Screening crystals that contain cadmium for a target elastic constant C12

The search looked for an elastic constant C12 of 48.00 GPa, within 4.00 GPa, among 14 crystals that contain cadmium. Each candidate was calculated in turn in UPET 0.3.1 at the PET-OMAD-S level. Below, each candidate is listed with its mean nearest-neighbour distance, taken from earlier calculations.

```
candidate     structure  mean nearest-neighbour distance (Å)
ZrCdO3              R-3                               2.0806
CdHg4Te4Se          R3m                               2.7680
Ca2CdSnS4        P4/mmm                               2.7991
Zr4AlCd           P-6m2                               2.8403
LiCdC12          P6/mmm                               1.6700
CdS           NiAs type                               2.7162
Cd4P2Se           P-6m2                               2.4973
Li2CdIr           F-43m                               2.6933
CdSiSbP             R3m                               2.4624
Mg2Cd4Se5S         P3m1                               2.5804
CdSnSb2           I-42d                               2.8043
CdTe        zinc blende                               2.8129
CdF2           fluorite                               2.3341
GaCd2AgSe4        I-42m                               2.4996
```

Earlier results for crystals that contain cadmium showed that those with a larger mean nearest-neighbour distance mostly had a lower elastic constant C12, and this guided the choice of candidates.

The calculation for CdF2, the starting candidate, gave 71.22 GPa. Since the value exceeded the target, the next candidate was GaCd2AgSe4, with a larger mean nearest-neighbour distance of 2.4996 Å. Its result was 47.10 GPa. With this result the crystal sought was found, and no further candidates were calculated.